Calculations with PET-OMat-S in UPET 0.3.1 are used to determine the biaxial strain in the (11-20) plane at which the volume per atom of SiSn (R-3m) equals 27.5 Å³, within 0.1 Å³. Calculations are available only at the following settings: -1, 0, +1 and +2 %.

The first run, at 0 %, gives 27.9 Å³.

It is known that stretching a crystal usually gives it more volume. As the value was too high, the search moved to −1 %, and the result was 27.5 Å³. This is within the tolerance, and the search was stopped after two runs.